We asked at which strain along [0001] under uniaxial stress the uniaxial stress of Si7Ge (R3m) reaches 4.794 GPa, to within 0.500 GPa, and answered this with PET-OMat-S calculations in UPET 0.3.1. The setting can take only the values -3, -1.5, +1.5 and +3 %, and no other values were available for the calculations.

Starting at +1.5 %, we obtain 2.430 GPa.

At this point the value is too low. It is known that more stretching needs more tensile stress. Following this, we chose +3 %, which gives 4.826 GPa.

With this, the target of 4.794 GPa is met within the tolerance, and the search is finished after two runs.